The question addressed is at which thickness of a film with (110) faces the electron affinity of ZnO (zinc blende) comes to 4.178 eV, within 0.010 eV. It is answered with PBE0@PBE calculations in GPAW. All structures had previously been relaxed using r2SCAN. Calculations can be carried out at 6.4, 8, 9.7 and 11.3 Å and at no other settings.

At 11.3 Å, a value of 4.378 eV is obtained in the first run. The first run was made at one end of the available settings, and its value was too high. Only settings on one side remain, so 9.7 Å was run next. It gave 4.300 eV. The change was in the right direction but too small. A further step to 8 Å is made and gives 4.178 eV. This meets the target: at 8 Å, a value of 4.178 eV is obtained.